## Reaching a target band gap in Al2O3 (C2/m) by varying the pressure

The task is to find the pressure that brings the band gap of Al2O3 (C2/m) to 4.665 eV, within 0.020 eV. Each run is a PBEsol calculation in GPAW 26.7.0. Only the settings 0, 2.5, 5, 7.5 and 10 GPa are open to us.

At 7.5 GPa, the first run yields 4.775 eV.
The value lies above the target. One point does not fix the direction. So we try 10 GPa next, which gives 4.878 eV.
By a linear estimate, the target lies at about 4.8 GPa. The nearest setting available is 5 GPa, which yields 4.671 eV.
The target was 4.665 eV. This result lies within the tolerance, so we stop after three runs.